We sought, among 10 crystals of space group Cmcm, a crystal with a volume per atom of 10.5 Å³ to within 1.0 Å³. Candidates were calculated one after another with PBE using VASP.

The mean atomic mass of each candidate is already known and is listed below.

| candidate | mean atomic mass (u) |
|---|---|
| Sr | 88 |
| NaIrF3 | 54 |
| Y | 89 |
| YMg2CdSe | 66 |
| Al6W | 49 |
| BeH2 | 4 |
| WF | 101 |
| H2Se | 27 |
| Cu | 64 |
| SiBi2Te5 | 136 |

Earlier results for crystals of space group Cmcm show that those with a higher mean atomic mass mostly have a larger volume per atom. This trend was used to guide the choice among the candidates. For Y, the first candidate, the calculation yields 33.8 Å³. To lower the result, we selected a crystal with a lower mean atomic mass: H2Se, at 27 u. Its calculation yields 25.0 Å³. With the value above the target, the search moved to BeH2, a crystal with a lower mean atomic mass (4 u), which gives 7.6 Å³. With the target set at 10.5 Å³, the search did not yield a matching crystal. The rule applied throughout, together with the results obtained, constrains the mean atomic mass of the wanted crystal to lie between 4 u and 27 u. None of the candidates not yet examined falls in this window, and the best approximation remains BeH2, with 7.6 Å³.